Here we search for the strain along [100] under uniaxial stress that gives B3PN2 (I-4m2) a minimum optical phonon frequency of 338 cm⁻¹, within 1 cm⁻¹. Each run is a calculation with PBEsol in VASP. The available settings are 0, +1.5, +3 and +4.5 %, and runs can only be done at these values.

At 0 %, the first calculation gives 349 cm⁻¹. Here is what we know so far: the first run used the end of the range, and its value is too high. The remaining settings all lie on one side of it. Trying +1.5 % next, we get 346 cm⁻¹. With a straight line through the two latest results, we expect the target near +5.5 %. The nearest setting we have is +4.5 %, and there we get 338 cm⁻¹. Good, that lies within the tolerance of the target value. The search ends here.